One at a time, 15 sheets that contain zirconium are calculated with PBE+D3(BJ) in VASP until one has a band gap of 0.84 eV, within 0.04 eV. Earlier calculations supply the following values of mean nearest-neighbour distance:

```
candidate                      form  mean nearest-neighbour distance (Å)
ZrTiSn2S8              single layer                                 2.48
ZrHf3Se7S                  2 layers                                 2.63
ZrSn3S8                single layer                                 2.57
ZrTiTe4                    2 layers                                 2.80
Zr2TiSe5S                  2 layers                                 2.57
Zr2HfSnTe8                 2 layers                                 2.88
Zr3Se2S4                   2 layers                                 2.58
ZrTeSe         parallel, Se over Se                                 2.75
ZrHf2S6                    4 layers                                 2.54
ZrHf2SeS5              single layer                                 2.55
Zr2TeSeS2                  2 layers                                 2.63
ZrTiBr2     turned 180°, Br over Ti                                 2.69
ZrTi3N4Cl4             single layer                                 2.16
ZrHfSeS3                   2 layers                                 2.56
Zr2TeSe3                   2 layers                                 2.71
```

In earlier results for sheets that contain zirconium, mean nearest-neighbour distance and band gap mostly move in opposite directions, a larger mean nearest-neighbour distance coming with lower values of band gap. The next candidate is chosen accordingly.

1. Calculated first, Zr2TiSe5S gives 0.00 eV.
2. That is too low, so a crystal with a smaller mean nearest-neighbour distance comes next: ZrTi3N4Cl4, with 2.16 Å. It gives 0.84 eV.

This is the crystal that was looked for, and the search ends.